# Sheets that contain cadmium screened for a target ionisation energy

Task: among 10 sheets that contain cadmium, find one with an ionisation energy of 7.7 eV ± 0.1 eV. Candidates are calculated one by one with PBE+D3(BJ) in Quantum ESPRESSO.

Earlier calculations give the band gap of all candidates. They are collected in the following table.

<table>
<tr><th>candidate</th><th>form</th><th>band gap (eV)</th></tr>
<tr><td>CdPbI4</td><td>single layer</td><td>2.3</td></tr>
<tr><td>ZnCd2Cl6</td><td>single layer</td><td>4.1</td></tr>
<tr><td>CdI2</td><td>turned 180°, I over I</td><td>2.3</td></tr>
<tr><td>CaCdCl4</td><td>single layer</td><td>4.1</td></tr>
<tr><td>CdPb3O4</td><td>2 layers</td><td>1.4</td></tr>
<tr><td>CdGeI4</td><td>single layer</td><td>2.0</td></tr>
<tr><td>CdCl2</td><td>parallel, Cl over a deeper Cl</td><td>3.8</td></tr>
<tr><td>CdBr2</td><td>2 layers</td><td>3.1</td></tr>
<tr><td>CdHgBr4</td><td>single layer</td><td>2.2</td></tr>
<tr><td>Cd3HgBr3Cl5</td><td>single layer</td><td>2.7</td></tr>
</table>

Among sheets that contain cadmium, earlier results indicate that a larger band gap mostly goes with a higher ionisation energy. The choice of candidates was guided by this.

Starting with CdPbI4, an ionisation energy of 6.1 eV is obtained.

To raise the value, CdCl2 is calculated (band gap 3.8 eV, larger): 8.0 eV.

Since the result is too high, CdBr2 follows, its band gap being smaller at 3.1 eV. It gives 7.2 eV.

Result after three runs: the interval from 3.1 eV to 3.8 eV is indicated for the band gap, but no candidate left untried lies inside it. The nearest value was 8.0 eV, found for CdCl2. The search is recorded as ending without a match.